One of 10 crystals of space group R3m is to be found whose volume per atom is 25.3 Å³, to within 0.8 Å³. PBEsol calculations in the unnamed plane-wave code treat one candidate at a time.

Each candidate's mean atomic mass, known in advance, is given below.

```
candidate	mean atomic mass (u)
In4As2PN	81.8
AlIn4N5	55.6
Ge5Sn2Pb3	122.2
Al2In3P5	55.3
GaIn3Sb3P	101.3
Zn3CdSiSnO8	41.7
BaSrHf2O6	67.8
HfVMoC2	69.9
Zn2Pb2As3P	100.1
Zr2VMo2N5	49.5
```

In earlier results for crystals of space group R3m, mean atomic masses and volumes per atom mostly rise together. A higher mean atomic mass thus suggests a larger volume per atom.

First candidate: GaIn3Sb3P, with 30.6 Å³. To lower the result, the next crystal has a lower mean atomic mass: In4As2PN, 81.8 u, giving 24.1 Å³. The value falls short of the target, so the choice moves to a higher mean atomic mass. Zn2Pb2As3P (100.1 u) gives 25.4 Å³. This crystal meets the target 25.3 Å³, and the search ends.